### A worked search through films with (010) faces for a given ionisation energy

Among 9 films with (010) faces, the one with an ionisation energy of 4.854 eV is to be found, to within 0.070 eV. The candidates are calculated one at a time in VASP 6.6.1 with rev-vdW-DF2. The crystal structures used here had been relaxed beforehand with a different method, PBEsol. Before the search is started, the known values of band gap for the candidates are listed, taken from earlier calculations.

| candidate | crystal structure | film | band gap (eV) |
|---|---|---|---|
| ScInN2(010) | Pmmn | 9.1 Å | 1.4 |
| Al4AsP3(010) | Cm | 9.8 Å | 0.9 |
| Ba2LaSbO6(010) | C2/m | 12.1 Å | 1.8 |
| CdAs(010) | Pbca | 7.8 Å | 0.6 |
| Si2GeN4(010) | P2_1/m | 7.4 Å | 1.0 |
| Ge4Sn2Te3Se3(010) | Cm | 6.3 Å | 0.5 |
| HfTiO4(010) | P2_12_12 | 10.1 Å | 2.8 |
| Ge3TeSeS(010) | Cm | 7.9 Å | 0.7 |
| Y2ScGaN4(010) | Cm | 8.1 Å | 0.6 |

Earlier results for films with (010) faces show that those with a larger band gap mostly have a higher ionisation energy. This is used to guide the choice of the next candidate.

The first candidate is HfTiO4(010), for which an ionisation energy of 7.000 eV is obtained.

The value is too high. The next candidate is therefore Si2GeN4(010), whose band gap of 1.0 eV is smaller, and 6.047 eV is found for it.

This result is too high, so a crystal with a smaller band gap is chosen next: Ge4Sn2Te3Se3(010), whose band gap is 0.5 eV. It gives 4.891 eV.

The crystal that was sought has thus been found.